The search covers 14 crystals that contain gallium and seeks a maximum zone-centre phonon frequency without LO shift of 101 cm⁻¹, within 20 cm⁻¹. The maximum zone-centre phonon frequency without LO shift of each candidate is calculated separately with vdW-DF-C09 in SIESTA. The mean nearest-neighbour distance of the candidates, as obtained in earlier calculations, is summarised in the following table.

| candidate | mean nearest-neighbour distance (Å) |
|---|---|
| GaInCu2O4 (P-3m1) | 1.91 |
| ScGaCu2O4 (P-3m1) | 1.90 |
| Ga2Cu2SeS3 (C2) | 2.30 |
| GaSbTe2Se (R3m) | 2.86 |
| GaN (zinc blende) | 1.96 |
| Ga2InSbAs2 (P3m1) | 2.57 |
| GaBi (rock salt) | 2.98 |
| LaGaAu (P6_3/mmc) | 2.86 |
| SrGa2P2 (P6_3/mmc) | 2.57 |
| GaP (zinc blende) | 2.38 |
| NaGaSe2 (R-3m) | 2.73 |
| AlGaSe5 (I-4) | 2.49 |
| GaS (P6_3/mmc) | 2.36 |
| GaHgSe2 (R-3m) | 2.76 |

Among crystals that contain gallium, a larger mean nearest-neighbour distance mostly goes with a smaller value of maximum zone-centre phonon frequency without LO shift, according to earlier results. The search makes use of this. The search starts with Ga2InSbAs2, whose maximum zone-centre phonon frequency without LO shift comes out as 244 cm⁻¹. Too high a value calls for a larger mean nearest-neighbour distance, so GaSbTe2Se (2.86 Å) follows. It gives 190 cm⁻¹. To bring the value down, the next candidate is GaBi, with a larger mean nearest-neighbour distance of 2.98 Å. Its result is 108 cm⁻¹. The crystal therefore meets the requirement, and no further candidate is examined.